To find the share of Ga replaced by B at which GaP (wurtzite) has a lattice parameter a of 3.52 Å, within 0.03 Å, a series of PET-MAD-S 1.6 calculations was run in UPET 0.3.1. Only the settings 0, 33.3, 50, 83.3 and 100 % were available for the runs.

The search begins at 33.3 %, with a result of 3.62 Å. As the result is too high and the direction of change is not yet known, we try 0 % next and obtain 3.84 Å. A straight line through the last two runs reaches the target at about 48 %. The nearest available setting is 50 %, which gives 3.51 Å. This meets the target of 3.52 Å within the tolerance, so the search stops after three runs.